The question here is which biaxial strain in its plane brings the film height of HfNbS4 (single layer) to 2.976 Å, with a tolerance of 0.006 Å. The runs were done with LDA in GPAW. Only the settings -2, -1, 0, +1 and +2 % are available for runs.

Starting at 0 %, we get 3.002 Å.

The result lies too high. A single run shows no direction, so we add one at -2 %, giving 3.062 Å.

From the last two runs, a linear estimate places the target at about +0.9 %. At +1 %, the nearest available setting, we obtain 2.972 Å.

This is within the tolerance, so the search ends here.